The question is which pressure gives TaNb2AsO10 (Pm) a band gap of 0.976 eV, within 0.010 eV. It is answered by calculations with r2SCAN, carried out in VASP 6.6.1. Calculations are available only at the following settings: 0, 4, 8, 12 and 16 GPa.

A first calculation at 0 GPa gives 0.694 eV. The first run was made at a setting at one end of the range, and its value was too low, so only settings on one side remain. The next run therefore uses 4 GPa, which gives 0.728 eV. The step was in the right direction but fell short. A run further on, at 12 GPa, yields 0.863 eV. A linear estimate from the last two runs puts the target at about 18.7 GPa. The closest setting available is 16 GPa, and it gives 0.972 eV. The result agrees with the target of 0.976 eV within the tolerance, so the search stops here.